## Determination of the share of Ti replaced by Zr yielding a specified volume per atom for TiPdSn (half-Heusler)

For TiPdSn (half-Heusler), the share of Ti replaced by Zr that brings the volume per atom to 21.0 Å³ within 0.1 Å³ was sought through calculations with r2SCAN in VASP. Results can be obtained at 0, 25, 50, 75 and 100 %, and at no other settings.

The calculation at 100 %, the first of the series, gave 21.5 Å³. Since the first run, at the outermost setting, gave too high a value, only one direction was left open. Accordingly, 75 % was examined next, and 21.0 Å³ was obtained. As this falls within the tolerance, no further settings were examined.